Matching a target band gap within crystals of three elements

Which of 9 crystals of three elements has a band gap of 2.111 eV, within 0.060 eV? The band gap is calculated for one candidate at a time with LDA in CP2K 2026.2. Before these calculations, the structures were relaxed with a different method, r2SCAN+rVV10. The candidates and their known mean atomic mass are as follows:

```
candidate  structure  mean atomic mass (u)
MnSnSe4         C2/m                 81.59
Zn3GeO4          R3m                 41.60
MnSb2F12         P-1                 35.10
Ge3Sn5O8        Imm2                 58.71
ZnPbSe2        P-6m2                107.63
InBN2           Pmm2                 38.41
Bi4Te3S3        C2/m                131.49
GaBN2          P-62m                 27.14
InBN2           P3m1                 38.41
```

The choice is guided by a trend seen in earlier results for crystals of three elements: those with a higher mean atomic mass mostly show a smaller band gap.

The calculation for ZnPbSe2, the first candidate, gives 0.374 eV.

The value falls short of the target. Next is MnSb2F12, which has a lower mean atomic mass (35.10 u), and it gives 1.571 eV.

Since the value is too low, the search turns to a lower mean atomic mass, choosing GaBN2 (27.14 u). It gives 2.141 eV.

This is the crystal the search was looking for, found after three runs.